We search 12 crystals that contain boron for a band gap of 1.26 eV, within 0.07 eV. One candidate is calculated at a time, with HSE06 in VASP. Structure relaxation was done with LDA prior to the calculations listed here. For all candidates, the mean atomic mass is known in advance:

| candidate | structure | mean atomic mass (u) |
|---|---|---|
| Ga3B3Sb5As | Cm | 77 |
| LiBSe2 | P3m1 | 44 |
| B3SbAsP | Imm2 | 43 |
| LiBS2 | P3m1 | 20 |
| BP | zinc blende | 21 |
| B2SbAs | R3m | 55 |
| Al2Ga3BSb5As | Cm | 80 |
| NaBSe2 | P3m1 | 48 |
| Al3BAs4 | R3m | 49 |
| AlGa3B2Sb5As | Cm | 78 |
| B4C | R-3m | 11 |
| CuBSe2 | P3m1 | 58 |

Earlier results for crystals that contain boron show that those with a higher mean atomic mass mostly have a smaller band gap. This guides the choice.

Candidate 1 is BP, with a result of 1.95 eV.

The result is above the target. Next is B3SbAsP, whose mean atomic mass is higher, at 43 u. It gives 1.20 eV.

This is the crystal the search looked for.